A search over films that contain gallium for a given ionisation energy

Using HSE06@PBE in GPAW 26.7.0, the ionisation energy of 10 films that contain gallium is calculated one at a time until one comes to 5.468 eV, within 0.100 eV. These values were computed on structures that had already been relaxed with PBEsol.

From earlier calculations, the band gap of each candidate is already known. Here they are:

| candidate | crystal structure | film | band gap (eV) |
|---|---|---|---|
| Al2Ga4BiSbP4(11-20) | – | 8 Å, Bi at the surface | 1.413 |
| GaIn4AsP4(010) | Cm | 4.1 Å | 2.308 |
| AlGa2As3(100) | Imm2 | 6.0 Å | 0.827 |
| Al3Ga2InAs6(010) | Cm | 18.3 Å | 1.496 |
| AlGa2InO6(100) | – | 13 Å, Al at the surface | 3.669 |
| GaF3(10-10) | R-3c | 4.3 Å | 6.597 |
| Al2Ga3AsP4(010) | Cm | 7.8 Å | 1.946 |
| Al2GaInP4(010) | Cm | 9.8 Å | 1.710 |
| GaAlN2(001) | – | 8 Å, Al at the surface | 3.441 |
| GaIn2AsP2(010) | Imm2 | 18.4 Å | 1.472 |

Earlier results for films that contain gallium show that those with a larger band gap mostly have a higher ionisation energy, so I used that to guide the choice.

1. The first candidate was GaAlN2(001), with an ionisation energy of 5.701 eV.
2. Since the result is above the target, I moved to a smaller band gap and took GaIn4AsP4(010) (2.308 eV), which gave 5.769 eV.
3. With GaIn4AsP4(010), the result went the wrong way, which shows that the band gap doesn't decide everything. I continued the search. Since the result is above the target, I moved to a smaller band gap and took Al2Ga3AsP4(010) (1.946 eV), which gave 5.890 eV.
4. Against the rule of thumb, Al2Ga3AsP4(010) took the result further from the target. So the band gap is only part of the picture, and the search continues. Since the result is above the target, I moved to a smaller band gap and took Al3Ga2InAs6(010) (1.496 eV), which gave 5.483 eV.

Since that is close enough to 5.468 eV, this crystal is the one the search was meant to find, and the search ends after four runs.